Finding the pressure that gives AlCl3 (C2/m) the lattice parameter a I want

The question is at which pressure the lattice parameter a of AlCl3 (C2/m) reaches 5.8670 Å, within 0.0090 Å, and PBE+D3(BJ) calculations in VASP are used to find it. The calculations can only be done at 0, 1, 2 and 4 GPa, not at values in between.

Starting at 0 GPa, the calculation yields 5.9352 Å. Because pressure usually shortens the lattice parameters, a result that is too high points toward 1 GPa. Running that setting gives 5.8862 Å. The change was in the right direction, though not enough of it, so the next run continues to 4 GPa. The result is 5.7686 Å. Since the target falls between the values at 1 GPa and 4 GPa, 2 GPa was chosen as the next point, which yields 5.8430 Å. The target of 5.8670 Å lies between the results for 1 GPa and 2 GPa, which are neighbouring settings, but neither result is within the tolerance. The closest is 1 GPa at 5.8862 Å, and a straight line between the two results would reach the target at about 1.4 GPa.